The task: among 11 crystals that contain fluorine, find one whose mean nearest-neighbour distance is 2.58 Å, within 0.02 Å. We run PET-MAD-S 1.6 in UPET for one crystal at a time.

Here is the mean atomic mass of each candidate. These values are already known.

<table>
<tr><th>candidate</th><th>structure</th><th>mean atomic mass (u)</th></tr>
<tr><td>K2AgPdF6</td><td>Fm-3m</td><td>40.65</td></tr>
<tr><td>K2GeF6</td><td>P-3m1</td><td>29.42</td></tr>
<tr><td>Ca3CdF8</td><td>Pm-3m</td><td>32.05</td></tr>
<tr><td>Li2AgHF2</td><td>P-3m1</td><td>26.79</td></tr>
<tr><td>CsWN2F</td><td>P4/mmm</td><td>72.75</td></tr>
<tr><td>Ba3CaCl4F4</td><td>I4mm</td><td>55.82</td></tr>
<tr><td>Na3Li2F5</td><td>R-3m</td><td>17.78</td></tr>
<tr><td>Rb2AgPdF6</td><td>I4/mmm</td><td>49.92</td></tr>
<tr><td>CaZnBiF</td><td>P4/nmm</td><td>83.36</td></tr>
<tr><td>KF</td><td>rock salt</td><td>29.05</td></tr>
<tr><td>Ba2Hf2P3F3</td><td>P-6m2</td><td>78.16</td></tr>
</table>

We can lean on earlier results for crystals that contain fluorine. In those, crystals with a higher mean atomic mass mostly had a larger mean nearest-neighbour distance. The choice follows this trend.

We start with K2AgPdF6. The result is 2.27 Å.

This is too low, so we go to a crystal with a higher mean atomic mass. That is CsWN2F, with 72.75 u. Its result is 2.21 Å.

This is further from the target than before, even though CsWN2F was chosen by the rule of thumb. Clearly the mean atomic mass is not the only thing that matters. We keep going. We are below the target. So we look for a higher mean atomic mass. CaZnBiF, at 83.36 u, gives 2.59 Å.

So the search ends here, after three runs. This is the crystal we wanted.